Among 12 crystals of space group Cm, a crystal is sought with a band gap of 1.21 eV, within a tolerance of 0.07 eV. The band gap of each candidate is calculated in turn with LDA, using GPAW. The crystal structures had been relaxed beforehand with rev-vdW-DF2.

The table below gives the mean atomic mass of every candidate, which is known in advance.

```
candidate     mean atomic mass (u)
AlB4N5                          14
GaSbTeSe2                       95
Si3C5                           18
W2MoSnTe4Se4                   117
GaInTe2                        110
GaAsTeSe2                       86
GaInS2                          62
Mo4Te7S                        109
GaBiTeSe2                      113
AlGa3B2N6                       28
NbMo3Te6Se2                    109
SnPbO2                          89
```

The choice is guided by a trend in earlier results for crystals of space group Cm: those with a higher mean atomic mass mostly show a smaller band gap.

1. AlB4N5 is calculated first and gives 1.84 eV.
2. The result lies above the target. A candidate with a higher mean atomic mass is therefore selected, namely GaInS2, at 62 u, and its calculation yields 1.25 eV.

This crystal is therefore the one sought, and the search ends.